### Searching crystals that contain palladium for a wanted volume per atom

The target is a volume per atom of 18.673 Å³, within 0.090 Å³, among 15 crystals that contain palladium. Each candidate's volume per atom is calculated in turn with MACE-MPA-0 in MACE 0.3.16. The candidates and their known mean atomic masses are as follows.

```
candidate   structure  mean atomic mass (u)
Fe2Ni2PdPt       P2/m                  88.4
NiPd2IrGe2      P-6m2                 101.5
ZnCo3Au3Pd       P4mm                 117.4
Co3Pd            Pmmm                  70.8
CoPd             Cmmm                  82.7
CoPd5C2            C2                  76.9
Cu3Pd          I4/mmm                  74.3
FeNiPdPt         Pmm2                 104.0
Au3Pd3Sb2        R-3m                 144.2
AlFePdRh         Pmmm                  73.0
Co2PdPt        P2_1/m                 104.8
NiPdPt2Si2      P-4m2                 101.9
Co2PdPt          Pmmm                 104.8
FePd6Pt        P4/mmm                 111.2
BaCa3Pd2O6         C2                  47.2
```

Among crystals that contain palladium, a higher mean atomic mass has mostly gone with a larger volume per atom in earlier results. That guided the choice here.

I started with FeNiPdPt. Its volume per atom comes out as 13.768 Å³. The result is below the target, so I took Au3Pd3Sb2, with a higher mean atomic mass of 144.2 u. It gives 18.720 Å³. So this crystal is the one that was wanted, and no further candidates need to be checked.